**Screening crystals that contain iron for a target density**

The task is to identify, among 8 crystals that contain iron, a crystal whose density equals 7.6 g/cm³ within 0.2 g/cm³. Calculations are performed with PBEsol in SIESTA 5.4.2 for one candidate at a time. The table below gives the known mean atomic mass of all candidates.

| candidate | structure | mean atomic mass (u) |
|---|---|---|
| BaFe2Se3 | Cmcm | 81.0 |
| V2CrFe | P4/mmm | 52.4 |
| Mn2FePd3 | Cmmm | 80.8 |
| Fe2PO5 | I4_1/amd | 27.8 |
| Fe5Pt3 | Im-3m | 108.1 |
| Ba2TaFeO6 | Fm-3m | 60.7 |
| SrFeO2 | P4/mmm | 43.9 |
| SrMg2FeH8 | P-3m1 | 16.7 |

Since earlier results for crystals that contain iron show a higher density mostly accompanying a higher mean atomic mass, this relation serves as a guide in the search.

The first candidate is SrMg2FeH8, for which the density comes out as 3.0 g/cm³. The result is below the target, so we continue with Ba2TaFeO6, a candidate with a higher mean atomic mass (60.7 u), and obtain 7.6 g/cm³. The crystal therefore matches the target within the tolerance and is the one the search was looking for.